Let's find the biaxial strain in the (0001) plane at which the band gap of GeTe (R3m) hits 0.44 eV, within 0.01 eV. We use FLEUR MaX-R8.1 with PBE for each run. These calculations use structures that were relaxed with a different method, r2SCAN. Keep in mind that runs are possible only at -0.75, 0, +0.75 and +1.5 %, and at no other setting.

Starting at +1.5 %, we get 0.59 eV. Starting at the edge of the available settings gave a value above what we want. Nothing lies past that edge, so the search can only continue inward, with +0.75 %. That run gives 0.55 eV. The linear estimate from the last two runs is about -1.31 %. We take -0.75 %, the nearest setting we have, which gives 0.44 eV. That is within the tolerance of the target, so the search ends here.

The table below lists every run from this section, in the order we ran them.

```
strain (%)  band gap (eV)
1.5                  0.59
0.75                 0.55
-0.75                0.44
```